The aim is to find the biaxial strain in the (001) plane at which the volume per atom of LaMn2Si2 (I4/mmm) equals 17.285 Å³ to within 0.040 Å³. Calculations were performed with PET-OMat-S in UPET. The computed settings are restricted to -3, -1.5, 0, +1.5 and +3 %.

The initial calculation at 0 % yields 17.060 Å³. The result is too low. The side of the next step is fixed by the fact that stretching a crystal usually gives it more volume, and the run at +3 % gave 17.526 Å³. A linear estimate based on the last two runs gives about +1.4 %. Of the available settings, +1.5 % is closest. It yields 17.290 Å³. This is within the tolerance, and the search ends after three runs.